### Step by step: reaching a chosen uniaxial stress in Pa3Sb4 (I-43d) by changing the strain along [110] under uniaxial stress

We want to find the strain along [110] under uniaxial stress at which Pa3Sb4 (I-43d) has a uniaxial stress of 0.714 GPa, allowing 0.100 GPa either way. Each run is a calculation with MACE-MPA-0 in MACE. Runs are available at -1, -0.5, +0.5 and +1 % and at no other settings.

Starting at −0.5 %, the calculation returns −0.510 GPa. The value so far is too low. We know that more stretching needs more tensile stress, so the next setting to try is +1 %. It gives 0.968 GPa. One result at −0.5 % is on one side of the target and one at +1 % on the other, so we try +0.5 % in between and get 0.493 GPa. None of the available settings gives a result within the tolerance. The target of 0.714 GPa falls between the results for +0.5 % and +1 %, which are neighbours. The closest is +0.5 %, with 0.493 GPa. Linear interpolation between the two results suggests the target would be met at about +0.73 %.